Matching a target minimum direct gap within crystals that contain magnesium

Candidates from 9 crystals that contain magnesium are calculated one by one with r2SCAN in VASP 6.6.1 until one has a minimum direct gap of 1.921 eV within 0.200 eV. Prior to these calculations, the structures were relaxed with LDA. For all candidates, the mean atomic mass is known beforehand and listed below.

```
candidate  structure  mean atomic mass (u)
MgHgSe2          R3m                    96
MgZnSi2O6         R3                    24
MgCdSe2          R3m                    74
MgZnSe2          R3m                    62
Mg2SeS           R3m                    40
Mg5CdTe6          C2                    83
MgSiO3          Pnma                    20
Mg3Zn5O8          Pm                    33
MgO        rock salt                    20
```

Previous results for crystals that contain magnesium link a higher mean atomic mass mostly to a smaller minimum direct gap, and the choice is based on this.

We start with MgSiO3, whose minimum direct gap comes out as 7.135 eV. The value exceeds the target, so Mg5CdTe6, with a higher mean atomic mass of 83 u, comes next and gives 1.662 eV. A straight line through the last two points gives a mean atomic mass of about 80 u. We take MgCdSe2, whose mean atomic mass of 74 u is nearest among those left, and obtain 2.018 eV. This result is within tolerance of the target, so this is the crystal sought.